The question is at which shear strain between [110] and [001] the phonon-limited hole mobility at 300 K of AlB3N4 (P-43m) reaches 188.64 cm²/(V s), within 4.00 cm²/(V s). I answered it with PBEsol calculations in Quantum ESPRESSO. Mobilities combine HSE06 bands (VASP) with GGA electron–phonon couplings (Quantum ESPRESSO). Calculations can only be done at 0, +1.12, +2.25 and +3.38 %.

I started at 0 %, which gives 143.50 cm²/(V s). The opening run was at the limit of the settings and gave too low a value. All other settings are therefore on the same side, and +2.25 % came next. It returned 224.63 cm²/(V s). From the last two runs, a linear estimate lands at about +1.3 %. At +1.12 %, the closest setting available, the result is 186.12 cm²/(V s). With this result inside the tolerance, the search is complete after three runs.